This section searches 13 crystals that contain antimony for a volume per atom of 22.752 Å³, with a tolerance of 0.400 Å³. The volume per atom is calculated for each candidate in turn, with r2SCAN in the unnamed plane-wave code. Below, each candidate is listed with its mean atomic mass, which is known beforehand.

| candidate | structure | mean atomic mass (u) |
|---|---|---|
| BiSb | zinc blende | 165 |
| In3Sb | Cu3Au type | 117 |
| Ga4Sb3P | Pmm2 | 84 |
| RuSbS3 | cubic perovskite | 64 |
| TaSb | zinc blende | 151 |
| Ga3Sb2P | Imm2 | 81 |
| Sb2S3 | Pnma | 68 |
| PtSb2 | fluorite | 146 |
| GaSb | zinc blende | 96 |
| Ge2Sb2Te5 | P-3m1 | 114 |
| BaMgSbF | P4/nmm | 76 |
| Sb2Se3 | Pnma | 96 |
| Ga3SbN2 | P3m1 | 60 |

Earlier results for crystals that contain antimony show that those with a higher mean atomic mass mostly have a larger volume per atom. This guides the choice of the next candidate.

Starting with RuSbS3, the volume per atom comes out at 19.656 Å³.

That is too low, so a crystal with a higher mean atomic mass comes next: Ga4Sb3P, whose mean atomic mass is 84 u. It gives 26.459 Å³.

On a straight line through the two latest results, the target corresponds to a mean atomic mass near 73 u. Next is BaMgSbF, the closest of those left at 76 u. It gives 26.087 Å³.

To bring the value down, a crystal with a lower mean atomic mass is chosen: Sb2S3, at 68 u. It gives 25.785 Å³.

The search ended without a match. Judging by the results so far and the rule that guided the search, the wanted crystal should have a mean atomic mass between 64 u and 68 u, but none of the untried candidates falls in that range. The closest result was that of Sb2S3, at 25.785 Å³.